Calculations with PBEsol, performed in the unnamed code, are used to determine the biaxial strain in the (001) plane at which Cu2B2SeS3 (C2) attains an electronic permittivity of 9.166, within 0.008. The setting can take only the values -2, -1, 0, +1 and +2 %, and no others are available for calculation.

The search begins at 0 %, where the result is 9.041. Since the value is too low and its dependence on the setting is not yet known, a further run is made at +1 %. It gives 9.015.

The next run reverses direction, to −1 %, as the last step moved away from the target. It gives 9.092. A straight line through the last two runs reaches the target at about −2.9 %. The nearest available setting, −2 %, gives 9.171. This satisfies the tolerance. In total the search comprised four runs.